Which biaxial strain in the (100) plane gives Zn5Cd5Te8S2 (Cm) a mean nearest-neighbour distance of 2.6075 Å, to within 0.0010 Å? Runs with PBEsol in the unnamed plane-wave code settle the question. Only the settings -1, 0, +1 and +2 % are available for runs.

Run one uses +2 % and returns 2.6161 Å.

So far the result is too high. We know that stretching a crystal usually moves its atoms apart. This tells us which side to search, and the next run uses +1 %, which gives 2.6078 Å.

With this result the search is complete.